We look for a crystal with an electron affinity of 3.7 eV, allowing 0.1 eV. There are 10 candidates, all films that contain phosphorus. The calculations use MS2 in VASP, one candidate at a time. The structures come from an earlier relaxation with PBEsol.

Each candidate has a known band gap from earlier calculations. See the table.

| candidate | crystal structure | film | band gap (eV) |
|---|---|---|---|
| AlGa4AsP4(100) | Imm2 | 5.8 Å | 0.462 |
| In3SbAsP(11-20) | P3m1 | 6.5 Å | 0.418 |
| AlGaInP3(11-20) | P3m1 | 5.9 Å | 0.752 |
| Al2GaIn3As3P3(010) | Cm | 18.4 Å | 1.291 |
| AlIn4AsP4(11-20) | R3m | 6.2 Å | 0.722 |
| ZnSnP2(110) | I-42d | 7.9 Å | 0.823 |
| Ge15P2N18(0001) | – | 8 Å, P at the surface | 1.295 |
| Al6SbAs3P2(010) | Cm | 18.1 Å | 0.961 |
| AlGaPN(11-20) | P3m1 | 8.6 Å | 1.422 |
| B4PN3(010) | Cm | 4.1 Å | 1.955 |

The rule for films that contain phosphorus is simple. A larger band gap mostly comes with a smaller electron affinity. So band gap guides the search. In3SbAsP(11-20) is calculated first. Its electron affinity is 4.6 eV. That is too high. So a crystal with a larger band gap is next: AlGaPN(11-20), with 1.422 eV. It gives 3.7 eV. So this is the crystal we wanted. It meets 3.7 eV.